Task: pick out, from 17 crystals that contain tungsten, one with a formation energy of -0.3260 eV/atom (within 0.0300 eV/atom). The formation energy comes from r2SCAN runs in the unnamed plane-wave code, one crystal per run. We start from known values. Earlier calculations give the mean nearest-neighbour distance listed here for each candidate.

\begin{tabular}{lr}
\hline
candidate & mean nearest-neighbour distance (Å) \\
\hline
W3Mo (Cu3Au type) & 2.84 \\
Pt3W (I4/mmm) & 2.75 \\
TaW2CN2 (Amm2) & 2.19 \\
TaW2Mo (F-43m) & 2.76 \\
Zr2WMoSi4Ge4 (Pmc2\_1) & 2.73 \\
Al5W (P6\_322) & 2.74 \\
CoW (Pmma) & 2.58 \\
Ni3PtW (Cm) & 2.53 \\
Ir4W (I4/m) & 2.70 \\
TiTaWC (P-6m2) & 2.32 \\
ZrWO5 (Amm2) & 1.91 \\
TaWMoAs3 (R3) & 2.57 \\
W6Si2Ge (P-62m) & 2.57 \\
W3MoSe12 (P4) & 2.35 \\
NbAlWC (P6\_3mc) & 2.30 \\
W4Mo (R-3m) & 2.74 \\
Ti2NiW (P4/mmm) & 2.66 \\
\hline
\end{tabular}

Among crystals that contain tungsten, a larger mean nearest-neighbour distance mostly goes with a higher formation energy. We use this to choose the next candidate.

We begin with W3MoSe12. It gives -0.1826 eV/atom. This is above the target. Next comes NbAlWC, whose mean nearest-neighbour distance is smaller: 2.30 Å. It gives -0.3320 eV/atom. That matches -0.3260 eV/atom. The search ends after two runs.